## Finding the biaxial strain in the (0001) plane at which ZnSiN2 (R-3m) reaches a chosen elastic constant C12

Calculations with PBEsol in Quantum ESPRESSO are used to find out which biaxial strain in the (0001) plane brings the elastic constant C12 of ZnSiN2 (R-3m) to 154 GPa, to within 1 GPa. No settings other than -1.6, -0.8, 0 and +0.8 % can be used in the calculations.

The value at -0.8 %, the first setting tried, is 143 GPa. So far the value is too low, and one run cannot tell which way to go. The second run, at 0 %, gives 134 GPa. Following a straight line through the last two points, the target should be reached at about -1.78 %. At -1.6 %, the closest setting available, the result is 154 GPa. The result is within the tolerance, so the search is complete after three runs.